For BPO4 (I-4), we seek the biaxial strain in the (001) plane at which the minimum direct gap comes to 9.723 eV within 0.010 eV, using HSE06@PBE calculations in GPAW. Structural relaxation preceded these calculations and used r2SCAN. Calculations are available only at 0, +0.75, +1.5 and +2.25 %, so the answer must be chosen from these settings.

The first run, at 0 %, gives 9.792 eV. The value from the first run, made at a limiting setting, exceeds the target. The search therefore continues on the only side left, where +1.5 % gives 9.640 eV.

From a linear estimate based on the last two runs, the target should lie near +0.68 %. The run at +0.75 %, the nearest available setting, gives 9.717 eV. The result is within the tolerance, which ends the search after three runs.